Which of the crystals that contain aluminium has the wanted volume per atom

Using PBE in VASP, we calculate the volume per atom of 12 crystals that contain aluminium one at a time until one reaches 11.7 Å³, within 0.4 Å³.

The mean atomic mass is already known for every candidate and is listed below:

| candidate | mean atomic mass (u) |
|---|---|
| Al2Ga (CdI2 type) | 41 |
| LaYAl2O6 (R32) | 38 |
| Al2Ni7Sn2 (P-6m2) | 64 |
| Al2Ni3P (R-3m) | 44 |
| Al3FeNi3Cu (P4mm) | 47 |
| AlN (NiAs type) | 20 |
| GdYAl4 (F-43m) | 59 |
| Hf4AlCdC2 (P-6m2) | 110 |
| Al2InNi (P2/m) | 57 |
| AlGaIn2As3P (P3m1) | 73 |
| Al2CuPt (P4/mmm) | 78 |
| AlGa7N8 (F-43m) | 39 |

For crystals that contain aluminium, earlier results indicate that the mean atomic mass and the volume per atom mostly rise together, with a higher mean atomic mass going with a larger volume per atom. We let this guide the search.

Al2Ni7Sn2 is calculated first, and its volume per atom is 13.6 Å³.

Since the result is above the target, we turn to a crystal with a lower mean atomic mass, namely Al2InNi (57 u). It gives 17.0 Å³.

Contrary to the rule of thumb, Al2InNi takes us further from the target. The mean atomic mass evidently does not decide everything, and we go on from here. Since the result is above the target, we turn to a crystal with a lower mean atomic mass, namely LaYAl2O6 (38 u). It gives 10.8 Å³.

Taking the last two results as points on a straight line places the target at a mean atomic mass near 41 u. With 41 u, Al2Ga is the nearest remaining candidate. It gives 17.1 Å³.

The value is too high. A lower mean atomic mass should help, so we take AlGa7N8, whose mean atomic mass is 39 u, and obtain 11.6 Å³.

We have therefore found the crystal in question and can stop here.